For PbO2 (Pbcn), an electron affinity of 6.949 eV is wanted, within 0.010 eV. The thickness of a film with (010) faces that gives it is found from GAM calculations in VASP. A separate method, r2SCAN, was used earlier to relax the structures. No settings other than 5.9, 8.9, 11.9 and 14.8 Å can be used for the runs.

A first run at 5.9 Å gives 6.740 eV. Too low a value was returned by the first run. That run had been made at an extreme setting. For this reason the remaining candidates all lie on one side, and 11.9 Å is taken next. The result is 6.891 eV. Moving on in the same direction, 14.8 Å is tried. It gives 6.948 eV. With this, the tolerance is met after three runs. No further runs are made.